# Screening crystals that contain nitrogen for a target band gap

The task is to find which of 11 crystals that contain nitrogen has a band gap of 1.00 eV, within 0.09 eV. We shall calculate the band gap with LDA in FLEUR MaX-R8.1, taking one candidate after another. These calculations start from crystal structures that had been relaxed with another method, namely PBE.

The table below lists the mean atomic mass of each candidate, which is already known.

```
candidate,structure,mean atomic mass (u)
Y2ScInN4,I-4m2,49.20
Nb2WCN2,Ima2,68.28
Al2Ga3In3N8,Pm,44.98
La4N3F3,P2/m,65.47
Hf2Ti2NbN5,R3m,61.57
Ta2CrN3,Immm,75.99
YAl3N4,Cm,28.23
MoN,WC type,54.98
Ga3AlN4,P3m1,36.52
ScInN2,R3m,46.95
AlGaAsN,P3m1,46.41
```

Among crystals that contain nitrogen, a higher mean atomic mass has mostly gone with a smaller band gap in earlier results, and this helps us decide what to try next.

The search starts with Ta2CrN3, for which we obtain 0.00 eV.

Too low. Following the rule of thumb, we move to a lower mean atomic mass and try MoN (54.98 u), which gives 0.00 eV.

That falls short of the target, so we choose a candidate with a lower mean atomic mass, namely Ga3AlN4 at 36.52 u. The calculation gives 2.15 eV.

A straight line through the last two results puts the target at a mean atomic mass of about 46.39 u. Of the crystals left, AlGaAsN comes nearest, with 46.41 u, and it gives 0.00 eV.

Fitting a straight line to the last two results, we expect the target near a mean atomic mass of 41.81 u. We try Al2Ga3In3N8, the nearest remaining candidate at 44.98 u, and get 0.95 eV.

The result is near enough to 1.00 eV, and this crystal is the one we wanted.